**Identifying a crystal with a given band gap among crystals that contain gallium**

The target is a band gap of 2.9 eV ± 0.1 eV. Among 13 crystals that contain gallium, candidates are calculated one by one using r2SCAN (VASP 6.6.1). All structures had been relaxed with PBEsol prior to these calculations.

The candidates and their known mean atomic mass:

```
candidate           mean atomic mass (u)
AlGaO3 (R-3c)                       28.9
Mg2Sc2AlGaO8 (Pm)                   25.9
Ga5SbP4 (I-4m2)                     59.4
AlGa2N3 (P3m1)                      34.7
Al2GaN3 (Cm)                        27.6
AlGaIn2O6 (P-6m2)                   42.2
YGaN2 (P-4m2)                       46.7
GaInCu2O4 (R-3m)                    47.0
Ga3InO6 (R3)                        42.0
Al2GaInN4 (Cm)                      36.8
GaInN2 (P-4m2)                      53.1
NbGaPb2O6 (P4/mmm)                  67.3
ScGaO3 (P6_3/mmc)                   32.5
```

Earlier results for crystals that contain gallium show that a higher mean atomic mass mostly accompanies a smaller band gap. This trend guides the choice of candidates.

Initial candidate: ScGaO3, with 3.5 eV. Since the result is too high, the next candidate has a higher mean atomic mass. Al2GaInN4, with 36.8 u, gives 2.2 eV. From a linear fit to the last two results, the target corresponds to a mean atomic mass near 34.5 u. AlGa2N3, at 34.7 u, is calculated next: 2.9 eV. With this result, the crystal matching the target of 2.9 eV is found.